The question is at which biaxial strain in its plane the ionisation energy of WMoTe4 (single layer) reaches 4.839 eV, within 0.004 eV. Calculations with PBEsol in Quantum ESPRESSO answer it. No runs can be made at settings other than 0, +0.5, +1 and +2 %.

The first run is made at 0 %. It gives 4.795 eV. The first run used a setting at one end of the range. Its result was too low. Only settings on one side now remain. The next run uses +1 %. It gives 4.837 eV. The target of 4.839 eV is met within the tolerance. The search stops here.